The question was which pressure brings the lattice parameter a of Co4NiSi10 (Immm) to 3.754 Å, give or take 0.002 Å. I answered it with r2SCAN runs in VASP. Keep in mind that the settings are limited to 0, 2, 4 and 8 GPa.

I started at 2 GPa. That gave 3.749 Å. The value so far is too low. We know that pressure usually shortens the lattice parameters. So I tried 0 GPa next. It gives 3.761 Å. No setting hits the target. 0 GPa and 2 GPa sit next to each other, and 3.754 Å falls between their results. Neither is close enough. The best is 2 GPa at 3.749 Å. Linear interpolation puts the target at about 1.2 GPa.